Search among crystals that contain manganese for a given formation energy

The task is to find which of 11 crystals that contain manganese has a formation energy of -0.548 eV/atom, within 0.050 eV/atom. Single-candidate runs with PBE in CP2K 2026.2 are used. Known mean atomic mass of the candidates:

<table>
<tr><th>candidate</th><th>structure</th><th>mean atomic mass (u)</th></tr>
<tr><td>MnCdO2</td><td>Cm</td><td>50</td></tr>
<tr><td>VMnB2S6</td><td>R-3</td><td>32</td></tr>
<tr><td>MnAuP</td><td>P-62m</td><td>94</td></tr>
<tr><td>Mn3HgTe4</td><td>P-3m1</td><td>109</td></tr>
<tr><td>MnAl9CdMo</td><td>P-6m2</td><td>42</td></tr>
<tr><td>MnPd6O8</td><td>Fm-3m</td><td>55</td></tr>
<tr><td>MnPtP</td><td>P-62m</td><td>94</td></tr>
<tr><td>Mn2Ni3</td><td>Immm</td><td>57</td></tr>
<tr><td>MnBi</td><td>NiAs type</td><td>132</td></tr>
<tr><td>Sr2MnSnO6</td><td>P-3m1</td><td>44</td></tr>
<tr><td>Mn2Al6Cu3Re</td><td>C2/m</td><td>54</td></tr>
</table>

The selection uses a trend seen in earlier results for crystals that contain manganese: a higher mean atomic mass mostly comes with a higher formation energy.

Starting with MnPtP gives -0.426 eV/atom. This is too high, so a crystal with a lower mean atomic mass is next: Mn2Ni3, with a mean atomic mass of 57 u. It gives -0.110 eV/atom. For Mn2Ni3 the value departs from the target despite its mean atomic mass. Factors other than mean atomic mass play a role, and the search goes on. Since the result exceeds the target, the search turns to VMnB2S6, whose mean atomic mass is lower, at 32 u. Its result is -0.554 eV/atom. This is within the tolerance of the target, so this crystal is the one sought.